Of 9 crystals of the Cu3Au type, the one whose Debye temperature equals 401.93 K to within 10.00 K is to be identified. Calculations are done singly, with PBE using CP2K. The table below lists the volume per atom of the candidates, taken from previous calculations.

| candidate | volume per atom (Å³) |
|---|---|
| LaPb3 | 31.1 |
| NbRh3 | 14.8 |
| Rh3Ge | 14.4 |
| LaIn3 | 27.9 |
| Pd3Ru | 15.0 |
| Co3Mo | 11.6 |
| Pt3Sn | 16.9 |
| ScIn3 | 23.5 |
| YIn3 | 25.3 |

The choice is guided by a trend seen in earlier results for crystals of the Cu3Au type: where the volume per atom is larger, the Debye temperature is mostly lower. The first calculation, for ScIn3, yielded 204.08 K. Too low. Following the rule of thumb, NbRh3 was chosen next for its smaller volume per atom of 14.8 Å³, and it gave 492.60 K. A linear estimate from the last two results placed the target at a volume per atom of about 17.5 Å³. The nearest candidate left was Pt3Sn (16.9 Å³), which gave 244.04 K. The straight line through the two latest results met the target at a volume per atom of about 15.6 Å³, and Pd3Ru, at 15.0 Å³, was the nearest candidate left. It gave 366.96 K. After four runs, no crystal meeting the condition has been found. The results and the search rule together place the volume per atom of the wanted crystal between 14.8 Å³ and 15.0 Å³, a range that no remaining candidate occupies. Nearest to the target of 401.93 K was Pd3Ru, with 366.96 K.